The question is at which biaxial strain in the (11-20) plane the minimum direct gap of LaAlO3 (R-3c) reaches 3.554 eV, within 0.030 eV. This can be answered with calculations using PBE+D3(BJ) in CP2K. Before these calculations, the structures had been relaxed with a different method, LDA. Only the following settings can be run: 0, +1, +2 and +3 %.

Starting at 0 %, the calculation gives 3.962 eV. At an end of the range, the first value was too high. There is nothing further out to try, so the search steps inward to +1 %, where the value is 3.545 eV.

That is within tolerance of the target, so the search stops here. Between the runs, an interpolation gives about +0.98 % as the setting for exactly 3.554 eV.